Here is our question. Which of 9 films that contain aluminium has an electron affinity of 5.256 eV, within 0.070 eV? We calculate the electron affinity for one candidate at a time, using LDA in CP2K. All structures had been relaxed in advance. That relaxation used PBEsol, a different method. For each candidate, the band gap has been calculated before. These values are collected below.

| candidate | crystal structure | film | band gap (eV) |
|---|---|---|---|
| AlInO3(11-20) | R3c | 5.2 Å | 1.55 |
| AlGa3As2P2(11-20) | R3m | 7.9 Å | 1.05 |
| AlIn2Sb2As(11-20) | P3m1 | 8.9 Å | 0.88 |
| Al3AsP2(11-20) | P3m1 | 5.9 Å | 0.27 |
| AlBN2(010) | Pmc2_1 | 10.0 Å | 2.08 |
| Al3In2As5(11-20) | R3m | 8.3 Å | 1.13 |
| YAl2N3(110) | Cmc2_1 | 10.0 Å | 2.09 |
| AlGa2InSb4(11-20) | P3m1 | 8.8 Å | 0.94 |
| InAlSb2(11-20) | P3m1 | 4.5 Å | 1.44 |

The band gap is a good guide here. For films that contain aluminium, earlier results show that a larger band gap mostly means a smaller electron affinity. We choose candidates with this in mind. Let us begin with Al3In2As5(11-20). Its electron affinity is 4.155 eV. The value lies below the target. The next candidate should have a smaller band gap. Al3AsP2(11-20) has 0.27 eV, and it gives 5.294 eV. This crystal fits. The search is over.